The question addressed was at what strain along [100] under uniaxial stress the volume per atom of MgWO4 (P2/c) would be 11.10 Å³, with a tolerance of 0.01 Å³. It was answered by a series of PBEsol calculations in SIESTA 5.4.2. No settings other than -0.75, 0, +0.75 and +1.5 % could be used for the runs.

A first calculation was carried out at 0 % and gave 11.06 Å³. The current value was too low, and because stretching a crystal usually gives it more volume, the search turned to the side this implied. At +0.75 % the result was 11.10 Å³. As this was within the tolerance, the search stopped at that point.